# Search over biaxial strain in the (10-10) plane for a chosen minimum direct gap of La2SO2 (P-3m1)

The question is at which biaxial strain in the (10-10) plane the minimum direct gap of La2SO2 (P-3m1) reaches 3.73 eV, within 0.02 eV. This is answered by calculations with rSCAN in Quantum ESPRESSO. All structures were relaxed with PBEsol before these calculations were carried out. Apart from -1.2, 0, +1.2 and +2.4 %, no settings are accessible to the runs.

The first run, at 0 %, gives 3.87 eV. As the result is too high and the direction is not yet clear from one point, -1.2 % was tried as well. This gives 3.91 eV.

The last step went the wrong way, so +2.4 %, on the other side, is tried next. It gives 3.59 eV. From a straight line through the two most recent results, the target should be met near +0.8 %. The run was made at +1.2 %, the nearest possible setting, giving 3.73 eV. That lies within the tolerance, and no further runs were needed.